I want to find which of 9 crystals of space group I4/mmm that contain chlorine has a band gap of 4.925 eV, within 0.200 eV. I calculate the band gap for one candidate at a time with PBE in the unnamed plane-wave code.

Listing the mean nearest-neighbour distance of each candidate, taken from calculations done before:

```
candidate    mean nearest-neighbour distance (Å)
Na4CaTe2Cl2                               2.8415
Ca2CuI2Cl4                                2.5850
Cs2RbCl3                                  3.4192
Ba2CuI2Cl4                                2.6865
ZnPb2Cl6                                  2.6822
Cs2HgPdCl6                                2.6430
Sr2CuI2Cl4                                2.6182
Sr2CaCl6                                  2.8139
Ca3Cu2Cl2O4                               2.2557
```

I go by a trend among crystals of space group I4/mmm that contain chlorine: a larger mean nearest-neighbour distance usually comes with a larger band gap.

1. The first candidate is Ca2CuI2Cl4, and its band gap comes out as 0.000 eV.
2. To bring the value up I chose Cs2RbCl3, whose mean nearest-neighbour distance of 3.4192 Å is larger. Its result is 4.792 eV.

That matches 4.925 eV within tolerance, so I have my crystal.